### Finding a target shear modulus among crystals that contain indium

You wanted to know which of the 14 crystals that contain indium has a shear modulus of 121.37 GPa, within 4.00 GPa. Since the shear modulus has to be calculated for one candidate at a time, I ran them one after another with PBEsol in VASP 6.6.1.

From earlier calculations, the formation energy of each candidate is already known, as the table below shows.

```
candidate            formation energy (eV/atom)
LuScInN3 (I4mm)                           -1.26
Ga2In2Sb3As (Pmm2)                        -0.11
YSc3InN5 (Imm2)                           -1.56
In3Ni2Au (Cmmm)                           -0.21
Ga4In2Sb3As3 (P3m1)                       -0.17
In3AsPN (Imm2)                             0.00
In3SbAsP (P3m1)                           -0.12
GaInBi2 (P3m1)                             0.09
In3CoNi2 (Cmmm)                           -0.13
YAl2InN4 (C2/m)                           -0.98
YInN2 (R3m)                               -0.77
In3BSb4 (P-43m)                            0.17
LiInSe (P4/mmm)                           -0.48
Y2Sc2InN5 (C2/m)                          -1.51
```

In earlier results for crystals that contain indium, the ones with a higher formation energy mostly have a lower shear modulus, so I picked candidates with that in mind.

To begin with I took GaInBi2, which gave 16.92 GPa. To bring the value up, the next candidate needed a lower formation energy, so I took LuScInN3 (-1.26 eV/atom), which gave 125.85 GPa. Being too high, the result pointed to a crystal with a higher formation energy. That was YInN2, at -0.77 eV/atom, with a result of 34.95 GPa. Being too low, the result pointed to a crystal with a lower formation energy. That was YAl2InN4, at -0.98 eV/atom, with a result of 121.57 GPa. This is therefore the crystal the search was meant to find, reached after four runs.